## Finding the isotropic strain that gives KF (rock salt) a chosen volume per atom

Using the unnamed code with PBE, we search for the isotropic strain at which KF (rock salt) reaches a volume per atom of 17.27 Å³, within 0.30 Å³. Calculations are available only at the following settings: -5.94, -3, -2.09, 0, +4.05 and +4.79 %.

Our starting point is 0 %, which gives 19.91 Å³. The value so far is too high. Since a stretched lattice has more volume per atom, the next setting should lie on the side this indicates, so we try -5.94 %. It gives 16.57 Å³.

The target lies between the results at -5.94 % and 0 %, so the next run is at -2.09 %, between the two. It gives 18.69 Å³. One of the runs at -5.94 % and -2.09 % is above the target and the other below, so -3 %, between them, comes next. It gives 18.17 Å³. The results for -5.94 % and -3 % enclose the target of 17.27 Å³. These two settings are neighbours, so there is nothing in between to try, and neither result lies within the tolerance. The closest result is the one for -5.94 %, namely 16.57 Å³. On a straight line between the two, the target corresponds to roughly -4.65 %.